We are looking among 10 crystals that contain tantalum for one with a formation energy of −0.862 eV/atom, to within 0.020 eV/atom. Each candidate is calculated separately with RPA@r2SCAN in VASP. The atomic positions and cell shapes used here were obtained earlier with r2SCAN+D3(BJ). Below is the mean atomic mass of each candidate, known before the search starts.

| candidate | mean atomic mass (u) |
|---|---|
| TaWS4 (R3m) | 82 |
| TaMoS4 (P-6m2) | 68 |
| TaPtSe4 (P-3m1) | 115 |
| TaS2 (R-3m) | 82 |
| TaSe2 (CdI2 type) | 113 |
| Ta2WSe4S2 (P3m1) | 103 |
| TaS2 (P6_3/mmc) | 82 |
| Ta2ReSe4S2 (P3m1) | 103 |
| TaS2 (R3m) | 82 |
| HfTaSe4 (P-3m1) | 113 |

To pick candidates we lean on earlier results for crystals that contain tantalum: those with a higher mean atomic mass mostly have a higher formation energy. For TaPtSe4, the first candidate, the formation energy is −0.619 eV/atom. Above target, so we go to Ta2WSe4S2, whose mean atomic mass is lower at 103 u. Result: −0.871 eV/atom. This is close enough to the target of −0.862 eV/atom, and the search ends with this crystal after two runs.